RbLiTa2O6 (Amm2): adjusting biaxial strain in the (001) plane to reach a prescribed minimum direct gap

This search seeks the biaxial strain in the (001) plane for which RbLiTa2O6 (Amm2) has a minimum direct gap of 3.35 eV, with a tolerance of 0.02 eV. Each run is a revPBE calculation performed in SIESTA 5.4.2. Calculations are available only at the following settings: -3, -2, -1 and 0 %.

At 0 %, the initial calculation yields 2.94 eV.

The first run used the extreme setting, and the value it gave is too low. Only settings on one side of the range remain, so -2 % is tried next. It gives 3.18 eV.

The last two results, joined by a straight line, point to about -3.4 %. Calculation at the nearest available setting, -3 %, returns 3.34 eV.

This is within the tolerance around the target, and no further runs are needed. The search required three runs in total.

The following table summarises all runs in the sequence in which they were performed.

```
strain (%)	minimum direct gap (eV)
0	2.94
-2	3.18
-3	3.34
```